# Screening of crystals that contain hafnium for band gap

Which of 13 crystals that contain hafnium has a band gap of 2.857 eV, within 0.200 eV? The band gap is calculated for one candidate at a time with PBE in GPAW. All structures are those obtained by prior relaxation with r2SCAN.

Known values of mean atomic mass for the candidates are as follows.

| candidate | mean atomic mass (u) |
|---|---|
| HfWO5 (Pmm2) | 63 |
| Sr2HfTiO6 (Amm2) | 50 |
| ZrHf2C3 (P-3m1) | 81 |
| Zr3HfO8 (Amm2) | 48 |
| Hf3NbO8 (P2/m) | 63 |
| Hf2Ge (I4/mcm) | 143 |
| Hf2Ga (I4/mcm) | 142 |
| Hf2TiSnPb4O12 (I4mm) | 77 |
| HfP2S6 (Fdd2) | 48 |
| ZrHf3O8 (P2/m) | 63 |
| ZrHfGa (Ima2) | 113 |
| HfTi3Si4Ge4 (C2) | 60 |
| ZrHfSnO6 (P3m1) | 54 |

Candidates are selected according to a trend among crystals that contain hafnium: earlier results show that a higher mean atomic mass mostly goes with a smaller band gap.

1. ZrHfGa is taken first and gives 0.000 eV.
2. To raise the result, ZrHfSnO6, with a lower mean atomic mass of 54 u, is calculated next: 2.821 eV.

It is thus the crystal sought, found after two runs.